The aim is to find the pressure at which the maximum zone-centre phonon frequency without LO shift of CuAgO (Cmme) reaches 648.45 cm⁻¹, within 2.00 cm⁻¹. Calculations with PET-OMAD-S in UPET 0.3.1 are used to answer this. Runs can be performed at 0, 2.5, 5 and 10 GPa, and at no settings in between.

The search begins at 5 GPa, with a result of 664.38 cm⁻¹.

To learn which way the value moves, a second run is made at 0 GPa, since the result so far is too high. This run gives 678.59 cm⁻¹.

A linear estimate from the last two results places the target near 10.6 GPa, so the next run is at 10 GPa, the closest available setting. It yields 647.93 cm⁻¹.

This is within the tolerance of the target, so the search ends here.